Problem: which of 10 crystals that contain silicon has a band gap of 4.0 eV, to within 0.1 eV? We calculate the band gap with HSE06@PBE in GPAW 26.7.0, one candidate at a time. We did not relax the structures again, since they had already been relaxed with PBE.

As a guide we use the mean atomic mass, known for all candidates and listed below.

```
candidate         mean atomic mass (u)
SnSiO4 (I4_1md)                  35.13
ZrSi2GeO8 (R3m)                  29.00
Si3GeO8 (Fmm2)                   23.74
SiGeSn2O8 (P3)                   38.84
Mg4SiGeO8 (C2/m)                 23.28
SiO2 (P4_2/mnm)                  20.03
Si2SnPbO8 (Pmmm)                 42.51
ZnSiN2 (R-3m)                    30.37
In2SiGeO7 (Cm)                   40.21
SiSn3S8 (C2)                     53.39
```

In earlier work on crystals that contain silicon, crystals with a higher mean atomic mass mostly had a smaller band gap. We rely on this trend, within crystals that contain silicon, to pick the next candidate.

The first calculation, for Mg4SiGeO8, gives 4.9 eV.

The value exceeds the target, so ZrSi2GeO8, with a higher mean atomic mass of 29.00 u, comes next and gives 5.7 eV.

The result for ZrSi2GeO8 moved away from the target, against the rule of thumb. So the mean atomic mass is not all that counts, and we continue the search. Since the value is too high, the next choice is In2SiGeO7, whose mean atomic mass is higher at 40.21 u. The result is 4.0 eV.

The search ends here, since this is the crystal we wanted.